The aim is the biaxial strain in the (001) plane giving PdIrSi2 (Pmn2_1) an in-plane stress of 5.2 GPa, within 1.0 GPa, found by r2SCAN calculations in VASP. The computed data cover only the settings -3, -1.5, +1.5 and +3 %.

Initially, at -3 %, the value is -11.9 GPa.

It is known that more stretching needs more tensile stress. As the value obtained so far is too low, +1.5 % is chosen next and yields 4.9 GPa. As this lies within the tolerance, no further runs are needed. The search took two runs.